### Search for an ionisation energy target among films that contain antimony

Among 9 films that contain antimony, a crystal is sought whose ionisation energy is 2.669 eV ± 0.030 eV. Candidates are calculated one by one with revPBE in GPAW 26.7.0. Crystal structures were relaxed beforehand with PBEsol. Known band gap of the candidates (earlier calculations):

```
candidate         crystal structure    film  band gap (eV)
In3SbP2(11-20)                 P3m1   4.3 Å            1.7
AlGaSbP(11-20)                  R3m   4.1 Å            1.7
In3Sb2As(11-20)                P3m1   4.5 Å            1.3
Al6SbAs5(10-10)                P31m  18.3 Å            1.3
Ga2InSbP2(11-20)               P3m1   6.1 Å            0.3
Ga2SbAs(11-20)                  R3m   8.3 Å            0.9
Al2SbP(11-20)                  P3m1   8.2 Å            1.3
Al3SbAsP(010)                    Cm   4.1 Å            1.9
Na3Sb(0001)                P6_3/mmc  14.2 Å            0.6
```

In earlier results for films that contain antimony, the ionisation energy mostly rises with the band gap: a larger band gap goes with a higher ionisation energy. The candidates are chosen accordingly.

Al3SbAsP(010) is calculated first. Its ionisation energy is 5.324 eV.

Since the value lies above the target, Na3Sb(0001) is chosen for its smaller band gap of 0.6 eV. It yields 2.688 eV.

This crystal is the one sought, and the search ends after two runs.